## Finding the biaxial strain in the (0001) plane that gives TiMo3Te5Se3 (P3m1) a target density

The target here is a density of 6.76 g/cm³ for TiMo3Te5Se3 (P3m1), accepted within 0.03 g/cm³. Runs at different values of the biaxial strain in the (0001) plane are calculated with rev-vdW-DF2 in VASP until one meets it. The set of settings for which runs can be carried out is fixed to -3, -1.5, 0, +1.5 and +3 %.

A first run is made at 0 %. It gives 7.05 g/cm³.

A result that is too high can be corrected with a known relation, namely that stretching a crystal usually lowers its density. Following it, the search continues at +1.5 %, which gives 6.90 g/cm³.

A straight line through the last two runs reaches the target at about +2.9 %. The nearest available setting is +3 %, which gives 6.75 g/cm³.

This result is within the tolerance, so the search ends here.